### MoN2 (P6_3/mmc): adjusting strain along [1-100] under uniaxial stress to reach a given volume per atom

At what strain along [1-100] under uniaxial stress does the volume per atom of MoN2 (P6_3/mmc) reach 9.61 Å³, within 0.01 Å³? We answer this with PET-OMat-S calculations in UPET. The settings open to us are limited to 0, +0.8, +1.6 and +2.4 %.

The run at 0 % comes out at 9.56 Å³. The value so far is too low. Since stretching a crystal usually gives it more volume, the next run uses +1.6 %, which gives 9.65 Å³.

A straight line through the last two runs reaches the target at about +0.89 %. The nearest available setting is +0.8 %, which gives 9.61 Å³. Close enough to 9.61 Å³, so the search is complete.